The question was at which strain along [111] under uniaxial stress the uniaxial stress of Ba2ZrSnO6 (Fm-3m) reached 3.310 GPa, within 0.300 GPa. We answered it with PBE calculations in Quantum ESPRESSO. We could run the calculations at -1.5, -0.75, +0.75 and +1.5 % and at no other settings.

At -1.5 %, the first run gave -3.325 GPa.

The current value was too low. The next step followed from the fact that more stretching needs more tensile stress. We chose +0.75 %. It gave 1.618 GPa.

A straight line through the last two runs reached the target at about +1.52 %. The nearest available setting was +1.5 %. It gave 3.177 GPa.

With 3.177 GPa at +1.5 %, the target was met. In total we made three runs.